Among 13 crystals of space group P6_3/mmc, one with a Debye temperature of 629.4 K within 10.0 K is sought. The calculations use PET-OMat-S in UPET 0.3.1, one candidate at a time.

Listed here is mean nearest-neighbour distance for the candidates, as found in earlier calculations.

| candidate | mean nearest-neighbour distance (Å) |
|---|---|
| Nb2PbC | 2.432 |
| Nb2RuC | 2.341 |
| ZrCuPb | 2.812 |
| ZrAs | 2.712 |
| ScTl3C3 | 2.362 |
| Au | 2.919 |
| Sc2GaFe3 | 2.590 |
| Ti3CrC2 | 2.219 |
| HfAg3 | 2.937 |
| ScInS2 | 2.741 |
| Al3Co | 2.441 |
| Zr2AgC | 2.491 |
| Ni2Sn | 2.529 |

Guiding the choice is a rule from earlier results for crystals of space group P6_3/mmc: as mean nearest-neighbour distance rises, Debye temperature mostly falls. Starting with Zr2AgC, the calculation gives 320.7 K. Too low. Next is Ti3CrC2, whose mean nearest-neighbour distance of 2.219 Å is smaller, with a result of 632.7 K. Being within the tolerance, this crystal concludes the search.